Selecting among crystals that contain aluminium by band gap

The aim was to identify which of 15 crystals that contain aluminium had a band gap of 1.102 eV within 0.100 eV. Candidates were calculated one after the other with LDA in ABINIT. The geometries were taken from an earlier relaxation with PBEsol.

Each candidate is listed below together with its known mean atomic mass.

```
candidate  structure  mean atomic mass (u)
BaZrAl2O6      I-42m                    38
ZnAlInO4         R3m                    39
YAl7N8          Cmmm                    24
Al4SbAsP2       Pmm2                    46
GaAlN2           R3m                    31
Al2CoAg       P4/mmm                    55
Al2GaAs3       I-4m2                    58
Al2GaAsN2       P3m1                    38
Ta3AlC         Pm-3m                   116
Al3Cu           R-3m                    36
Al3InN4        P-43m                    31
HfAlPd2     P6_3/mmc                   105
Al3AsP2         P3m1                    36
HfAlPd2       P4/mmm                   105
GaAl3As4       P-43m                    56
```

Earlier results for crystals that contain aluminium showed that those with a higher mean atomic mass mostly had a smaller band gap. This trend guided the choice of candidates.

First, 2.557 eV was obtained for Al3InN4.

The result exceeded the target, so a candidate with a higher mean atomic mass was calculated next. For Al2GaAs3, with 58 u, the result was 1.100 eV.

The search among crystals ended here, as this candidate matched the target within the tolerance.